## Biaxial strain in the (0001) plane and the maximum atomic spin moment of MnTe (NiAs type)

At which biaxial strain in the (0001) plane does the maximum atomic spin moment of MnTe (NiAs type) reach 3.64 μB, within 0.01 μB? This is answered by calculations with PBEsol in GPAW 26.7.0. Runs can be carried out at -1, 0, +1 and +2 %, and at no other setting.

The search starts at +1 %. The result there is 3.61 μB. The value is too low. To learn which way it moves, a second run is made at 0 %, and the result is 3.57 μB. A straight line through the last two points puts the target near +1.8 %. We run at +2 %, the nearest available setting, and obtain 3.64 μB. The result lies within the tolerance of the target value, and the search stops after three runs.

For reference, the runs described so far are listed below in chronological order.

| strain (%) | max. spin moment of an atom (μB) |
|---|---|
| 1 | 3.61 |
| 0 | 3.57 |
| 2 | 3.64 |